# Searching crystals of two elements for a target mean nearest-neighbour distance

Among 9 crystals of two elements, the search looks for a mean nearest-neighbour distance of 2.4659 Å, within 0.0300 Å. Each candidate receives its own calculation with optB88-vdW in SIESTA. The candidates and their known mean atomic masses are as follows.

| candidate | structure | mean atomic mass (u) |
|---|---|---|
| MgAg3 | Cu3Au type | 87 |
| ZrCd2 | P6_3/mmc | 105 |
| BP | Fmm2 | 21 |
| HfTe2 | CdI2 type | 145 |
| Si3Sn | P2_1/m | 51 |
| WO2 | P6_3/mmc | 72 |
| CdS | WC type | 72 |
| Ag2Pt | CdI2 type | 137 |
| NiGe | CsCl type | 66 |

In earlier results for crystals of two elements, the mean nearest-neighbour distance is mostly larger when the mean atomic mass is higher. The candidates are chosen with this in mind.

Starting with BP, the search obtains 1.8831 Å. The value is too low, so MgAg3, with a higher mean atomic mass of 87 u, comes next and gives 2.9349 Å. A straight line through the last two results puts the target at a mean atomic mass of about 58 u. Among the remaining candidates, Si3Sn comes nearest (51 u) and gives 2.4596 Å. The search ends here, after three runs, with this crystal as the answer.